The question in this part is which of 12 films that contain mercury has a band gap of 0.68 eV, within 0.05 eV, where the band gap is calculated for one candidate at a time with PBE in VASP.

The mean nearest-neighbour distance of each candidate is already known from earlier calculations and is listed in the table below.

```
candidate,crystal structure,film,mean nearest-neighbour distance (Å)
ZnCdHg2S4(010),Cm,6.2 Å,2.421
Na3Ag2Hg4(10-10),–,"14 Å, Ag at the surface",3.009
ZnCd3HgTe5(11-20),R3m,6.9 Å,2.768
LaMgHg2(110),Heusler,10.5 Å,3.177
InHg3(100),Pmmn,5.7 Å,3.259
MgHg2(110),I4/mmm,13.8 Å,2.977
Zn4HgTeSe4(100),Imm2,6.3 Å,2.495
Cd3Hg3Te2S4(11-20),–,"7 Å, S at the surface",2.641
HgTe(110),zinc blende,14.1 Å,2.826
HgPtPb4(100),I422,7.6 Å,2.891
Zn3HgS4(010),Cm,5.9 Å,2.326
Cd3Hg3Te2Se4(11-20),–,"7 Å, Se at the surface",2.717
```

Previous results for films that contain mercury reveal a tendency for a larger mean nearest-neighbour distance to accompany a smaller band gap, and the candidates were chosen with this in mind. I started with HgPtPb4(100), and its band gap comes out as 0.00 eV. Since the result is too low, I chose a crystal with a smaller mean nearest-neighbour distance next, namely Cd3Hg3Te2S4(11-20) (2.641 Å), and it gives 0.60 eV. As this is too low, a crystal with a smaller mean nearest-neighbour distance was needed, so Zn4HgTeSe4(100) (mean nearest-neighbour distance of 2.495 Å) came next and gave 1.23 eV. This brings the search to an end without a result. The computed values and the rule behind the search point to a mean nearest-neighbour distance from 2.495 Å to 2.641 Å for the crystal we want, and the list of untried candidates contains nothing in that window. The closest we came was Cd3Hg3Te2S4(11-20), at 0.60 eV.